The task is to find, among 12 crystals of space group R3m, a crystal with a mean nearest-neighbour distance of 2.3738 Å to within 0.0400 Å. Each candidate is calculated in turn with LDA in CP2K. Each candidate's mean atomic mass, already known, appears in the table below.

```
candidate     mean atomic mass (u)
ScBi2SbTe6                  135.03
Ge2SiN4                      32.77
ZnSnSe2                      85.51
GaInN2                       53.14
AsPTe2Se                     88.01
Zn2Cd2TeSe2S                 84.15
Al3Ga2Sb3As2                 73.55
Ga3B2P4N                     36.87
BP                           20.89
AlGaIn2P4                    56.28
In5As2P2N                    79.99
B5As2P3                      29.68
```

For crystals of space group R3m, earlier results indicate that the mean nearest-neighbour distance is mostly larger where the mean atomic mass is higher, and the search made use of this.

The first candidate is B5As2P3, whose mean nearest-neighbour distance comes out as 1.9575 Å.

With the result too low, the search moves to Al3Ga2Sb3As2, whose mean atomic mass of 73.55 u is higher, and obtains 2.5240 Å.

A linear estimate from the last two results places the target near a mean atomic mass of 61.92 u, so we take AlGaIn2P4, the closest remaining candidate at 56.28 u, which yields 2.3886 Å.

The search thus ends with this crystal as the one that was sought.